At what biaxial strain in the (0001) plane does the minimum direct gap of Na2BiSbO6 (R3) come to 1.80 eV, within 0.02 eV? To find out, calculations were run with PBE in GPAW 26.7.0. Calculations are available only at the settings -1, 0, +1 and +2 %.

The initial run is made at 0 % and gives 1.68 eV.
The first result falls short of the target. To learn which way the value changes, a second run is made at +2 %, and it yields 1.43 eV.
From the last two runs, a linear estimate puts the target at roughly −1.0 %. At −1 %, the nearest setting available, the result is 1.79 eV.
The result falls within the tolerance, which ends the search after three runs.